**Identifying a crystal with the required formation energy among crystals of space group Immm**

This section describes a search among 8 crystals of space group Immm for one whose formation energy equals −1.33 eV/atom, within 0.05 eV/atom. Each candidate is calculated individually with SCAN in VASP 6.6.1.

The following table gives the mean nearest-neighbour distance of each candidate, taken from previous calculations.

| candidate | mean nearest-neighbour distance (Å) |
|---|---|
| Nb2PtSi2 | 2.4773 |
| K2ZnO2 | 2.2626 |
| K2MgO2 | 2.2621 |
| K2PdO2 | 2.2674 |
| SiSn3O8 | 1.8976 |
| Nb2NiSi2 | 2.4125 |
| Si3SnO8 | 1.7967 |
| SiGeSn2O8 | 1.8585 |

The selection of candidates is guided by earlier results for crystals of space group Immm, in which a larger mean nearest-neighbour distance mostly goes with a higher formation energy. The first candidate is K2MgO2, whose formation energy comes out as −1.76 eV/atom. This is too low, so a crystal with a larger mean nearest-neighbour distance is chosen next: Nb2NiSi2, with a mean nearest-neighbour distance of 2.4125 Å. It gives −0.74 eV/atom. The straight line through the two latest results reaches the target at a mean nearest-neighbour distance near 2.3255 Å. K2PdO2, whose mean nearest-neighbour distance of 2.2674 Å is the closest among those left, gives −1.25 eV/atom. A straight line through the last two results places the target at a mean nearest-neighbour distance of about 2.2446 Å. Of the remaining candidates, K2ZnO2 comes closest, at 2.2626 Å, and gives −1.33 eV/atom. The value agrees with the target of −1.33 eV/atom within the tolerance, so this crystal is the one being looked for.